Search among crystals with the rutile structure for a wanted electronic permittivity

Among 8 crystals with the rutile structure, we looked for a crystal with an electronic permittivity of 4.350, within 0.100. Each candidate was calculated separately with PBEsol in Quantum ESPRESSO. Earlier calculations had given the minimum direct gap for every candidate. The values were as follows.

| candidate | minimum direct gap (eV) |
|---|---|
| ZrO2 | 3.61 |
| ZnF2 | 3.44 |
| SnF2 | 2.62 |
| BeF2 | 9.03 |
| CaBr2 | 4.35 |
| PbBr2 | 2.58 |
| CaCl2 | 5.25 |
| MgF2 | 6.88 |

We used a trend seen in earlier results for crystals with the rutile structure: a larger minimum direct gap mostly went with a lower electronic permittivity.

1. The first candidate was ZnF2, whose electronic permittivity came out at 2.582.
2. The result was below the target, and we moved to a smaller minimum direct gap with PbBr2 (2.58 eV), which gave 5.200.
3. Drawing a straight line through the last two results gave a minimum direct gap of about 2.86 eV for the target. We chose SnF2, whose minimum direct gap of 2.62 eV was nearest among those left, and obtained 3.746.

The search was closed after three runs without a result. Judging by the computed values and the rule used to choose candidates, the wanted minimum direct gap lay between 2.58 eV and 2.62 eV. None of the untried candidates had a minimum direct gap in that interval. SnF2's value of 3.746 was the closest one reached.